We look for the biaxial strain in the (001) plane at which MgSn5O6 (P4mm) has a minimum direct gap of 1.666 eV, within 0.005 eV, using r2SCAN calculations in VASP. Each crystal structure had been relaxed with r2SCAN+D3(BJ) beforehand. Calculations are available only at the following settings: -2, -1, 0, +1 and +2 %.

The search begins at +2 %, with a result of 1.681 eV. Starting at an extreme setting gave a value above the target. The remaining candidates therefore all lie on one side, and +1 % is tried next. The result is 1.654 eV. No available setting reaches the tolerance. The results for +1 % and +2 %, which are neighbours, lie on either side of the target of 1.666 eV. Choosing the closer one gives +1 % with 1.654 eV. On a straight line between them the target lies at about +1.4 %.